The target was a mean nearest-neighbour distance of 2.5109 Å for CeDyFe2Si2 (P4mm), with a tolerance of 0.0009 Å, and the setting to find was the biaxial strain in the (001) plane. All runs used PET-OMat-S in UPET. The set of settings open to calculation was -1, -0.5, 0, +0.5 and +1 %, and nothing else.

The first run, at +0.5 %, gave 2.5163 Å.

With the result too high, I used the fact that stretching a crystal usually moves its atoms apart to pick the side of the next step. 0 % gave 2.5115 Å.

Since that was close enough to 2.5109 Å, no further runs were needed.